### CoSbO3 (P4mm): finding the pressure that gives the wanted lattice parameter a

The task: find the pressure at which CoSbO3 (P4mm) has a lattice parameter a of 3.610 Å, within 0.001 Å. We use PBEsol in VASP for each run. The calculations can be done at 0, 3, 6 and 9 GPa. No other settings are available.

At 0 GPa, the first run gives 3.638 Å.
The last value was too high. Since pressure usually shortens the lattice parameters, the right move is toward 3 GPa. The result there is 3.628 Å.
The linear estimate from the last two runs is about 8.4 GPa. The nearest setting is 9 GPa. There we get 3.609 Å.
That falls within the tolerance. We are done after three runs.

The following table sums up the runs. Rows follow the order in which they were made.

```
pressure (GPa)	a (Å)
0	3.638
3	3.628
9	3.609
```